The share of Se replaced by S at which As2Se3 (single layer) attains a given effective hole mass

A search was made for the share of Se replaced by S at which the effective hole mass of As2Se3 (single layer) equals 0.520 mₑ to within 0.006 mₑ, using PBEsol as implemented in VASP. Calculations are available only at 0, 33.3, 50, 83.3 and 100 %, so the search is confined to these settings.

The first calculation, at 50 %, gives 0.506 mₑ. Since the value falls short of the target and one run gives no indication of direction, the next calculation is placed at 100 %, yielding 0.619 mₑ. The results at 50 % and 100 % bracket the target. A run at 83.3 %, which lies between them, gives 0.520 mₑ. At 83.3 %, with 0.520 mₑ, the target of 0.520 mₑ is met after three runs in total.